Calculations with PBEsol in VASP are used to find a biaxial strain in the (001) plane for ZrTiPb2O6 (Pmm2). At that setting, the volume per atom should equal 13.85 Å³ within 0.01 Å³. Calculations are available only at the following settings: 0, +1.5, +3 and +4.5 %.

The first setting is 0 %. It gives 13.58 Å³.

The current value is too low. We recall that stretching a crystal usually gives it more volume. This points to +1.5 % as the next setting, and the calculation gives 13.65 Å³.

On a linear estimate, the target lies at about +5.8 %. The nearest setting we can use is +4.5 %. There the value is 13.85 Å³.

The target of 13.85 Å³ is thus met. The search required three runs.